Selecting from crystals of space group Pn-3m by band gap

Among 11 crystals of space group Pn-3m, one with a band gap of 2.8 eV, within 0.1 eV, is sought. Candidates are calculated one at a time with PBE in FLEUR. The structures used here had earlier been relaxed with PBEsol. The known mean atomic masses of the candidates are listed below.

| candidate | mean atomic mass (u) |
|---|---|
| NaLi3O2 | 12.63 |
| Cu3Sb2 | 86.83 |
| Au2S | 142.00 |
| Hg2O | 139.06 |
| In2O | 81.88 |
| Ag2S | 82.60 |
| Hg2S | 144.41 |
| Na3LiO2 | 17.98 |
| Mg3As2 | 44.55 |
| Hg3Sb2 | 169.06 |
| Ag2Se | 98.24 |

For crystals of space group Pn-3m, earlier results show that the band gap is mostly smaller when the mean atomic mass is higher, so the next candidate is chosen with that in mind. Calculated first, Cu3Sb2 gives a band gap of 0.0 eV. Too low, so the search moves to a lower mean atomic mass. NaLi3O2, at 12.63 u, gives 3.9 eV. A straight line through the last two results puts the target at a mean atomic mass of about 33.56 u. Of those left, Mg3As2 comes nearest (44.55 u), and it gives 0.7 eV. Linear estimate from the last two results: a mean atomic mass of about 23.60 u. The closest remaining candidate is Na3LiO2, at 17.98 u, giving 2.5 eV. The results and the rule behind the search point to a mean atomic mass between 12.63 u and 17.98 u, and none of the untried candidates lies within that range. Of the crystals computed in four runs, Na3LiO2 came closest, at 2.5 eV.